This memo describes a search for the strain along [111] under uniaxial stress at which RuSi (P2_13) has a density of 8.11 g/cm³, within 0.01 g/cm³. Each run is a calculation with PET-OMat-S in UPET. Calculations can be run only at the following settings: -3, -1.5, 0, +1.5 and +3 %.

Starting at 0 %, the calculation gives 8.09 g/cm³. The value so far is too low. Since stretching a crystal usually lowers its density, the next run moves to -1.5 %, which gives 8.15 g/cm³. No available setting meets the tolerance. The target of 8.11 g/cm³ lies between the results for the neighbouring settings -1.5 % and 0 %, but neither result is close enough. The nearer one is 0 %, at 8.09 g/cm³. A straight line between the two results reaches 8.11 g/cm³ at about -0.5 %.